The question: at which biaxial strain in the (100) plane does the volume per atom of TaNbS2O2 (Cm) reach 16.25 Å³, within 0.03 Å³? We answer it with PBE+D3(BJ) calculations in VASP 6.6.1. The available settings are 0, +0.8, +1.6 and +2.4 %. No other values can be run.

At 0 %, the first run gives 15.85 Å³.

We try +1.6 % next, because the value is too low and stretching a crystal usually gives it more volume. The run gives 16.24 Å³. Close enough. The search stops after two runs.